In this example we search 8 crystals of three elements for one with a density of 3.5 g/cm³, within 0.2 g/cm³. Each candidate's density is calculated in turn with WC in SIESTA.

The mean atomic mass is already known for all the candidates. It is listed below.

```
candidate,mean atomic mass (u)
Na2HgCl3 (P-3m1),59
TiWC2 (R-3m),64
Ti3AlSi (Pm-3m),40
Al5AsP4 (Imm2),33
Al5Sb4P (Imm2),65
Ga3AsP2 (P3m1),58
KYO2 (R-3m),40
Cd2NF (R-3m),64
```

For crystals of three elements, earlier results suggest that the density is mostly higher where the mean atomic mass is higher. This is our guide in choosing the next candidate.

The search starts with Al5AsP4, for which we obtain 2.6 g/cm³. That is too low, so we pick a crystal with a higher mean atomic mass: Ti3AlSi, whose mean atomic mass is 40 u. It gives 3.5 g/cm³. That falls within the tolerance, so the search among the crystals is complete.